At which biaxial strain in its plane does the mean nearest-neighbour distance of LaI2 (single layer) come to 3.391 Å, within 0.003 Å? This question is addressed by PBE+D3 calculations performed with VASP 6.6.1. The search is restricted to the discrete settings 0, +0.8, +1.6 and +3.2 %.

At 0 %, the first run returns 3.365 Å. The result to date is too low. It is established that stretching a crystal usually moves its atoms apart, so the search continues with +0.8 %, for which a value of 3.379 Å is obtained.

A straight line through the last two runs reaches the target at approximately +1.49 %. The nearest available setting, +1.6 %, gives 3.392 Å. As this matches 3.391 Å within the tolerance, the procedure is complete after three runs.

For reference, the complete set of runs is given below in order of execution.

| strain (%) | mean nearest-neighbour distance (Å) |
|---|---|
| 0 | 3.365 |
| 0.8 | 3.379 |
| 1.6 | 3.392 |